**Biaxial strain in the (001) plane required for a target minimum direct gap in AlGaB4N6 (Pm)**

Target: a minimum direct gap of 4.5 eV for AlGaB4N6 (Pm), within 0.1 eV. Parameter: biaxial strain in the (001) plane. Method: GLLB-SC in GPAW 26.7.0. The input structures were relaxed with r2SCAN prior to this work. Settings other than -3, -2, -1 and 0 % cannot be run.

At -3 %, the calculated value is 4.3 eV. Because the first run was made at an end setting and gave a value below the target, the search can continue on one side only. The next run uses -1 % and gives 4.8 eV.

A straight line through the last two runs reaches the target at about -2.2 %. The nearest available setting is -2 %, which gives 4.6 eV. This meets the target of 4.5 eV within the tolerance, and the search stops here.